Which of 13 crystals of space group Cm has a band gap of 2.23 eV, within 0.10 eV? The band gap is calculated with r2SCAN in GPAW 26.7.0 for one candidate at a time. The calculations use structures relaxed earlier with PBE. The mean atomic mass of each candidate is already known:

```json
[
  {"candidate": "Ga3InO6", "mean atomic mass (u)": 42.0},
  {"candidate": "SiGe", "mean atomic mass (u)": 50.4},
  {"candidate": "Zn3AlGa2In3O12", "mean atomic mass (u)": 42.8},
  {"candidate": "Ga3SbAs2", "mean atomic mass (u)": 80.1},
  {"candidate": "Al2Ga2InAs4P", "mean atomic mass (u)": 63.9},
  {"candidate": "Al2Ga2Sb3As", "mean atomic mass (u)": 79.2},
  {"candidate": "Ga2In4As3P3", "mean atomic mass (u)": 76.4},
  {"candidate": "AlGaSbP", "mean atomic mass (u)": 62.4},
  {"candidate": "BaSrHfTiO6", "mean atomic mass (u)": 54.7},
  {"candidate": "Ga4SbAsP2", "mean atomic mass (u)": 67.2},
  {"candidate": "SiGe3", "mean atomic mass (u)": 61.5},
  {"candidate": "HfIn2GeO7", "mean atomic mass (u)": 53.9},
  {"candidate": "Al4AsP3", "mean atomic mass (u)": 34.5}
]
```

Among crystals of space group Cm, a higher mean atomic mass mostly goes with a smaller band gap, according to earlier results. The search uses this.

1. Candidate 1, SiGe3: band gap 0.61 eV.
2. The value is too low. Ga3InO6, with a lower mean atomic mass of 42.0 u, comes next and gives 2.24 eV.

With a target of 2.23 eV, this crystal meets the criterion, and no further crystals are needed.